The shear strain between [110] and [001] at which AlP (zinc blende) reaches a target mean nearest-neighbour distance

Runs with PBEsol in VASP are used to determine the shear strain between [110] and [001] at which AlP (zinc blende) has a mean nearest-neighbour distance of 2.3662 Å, within 0.0005 Å. Calculations are available only at 0, +0.75, +1.5 and +2.25 %.

The search begins at 0 %, which gives 2.3690 Å. A value above the target from the first run, taken at an end of the range, leaves only one direction open. Next in that direction is +0.75 %, with a result of 2.3659 Å. This meets the target within the tolerance, so the search is complete after two runs. An interpolation between the runs puts the point of exactly 2.3662 Å at roughly +0.677 %.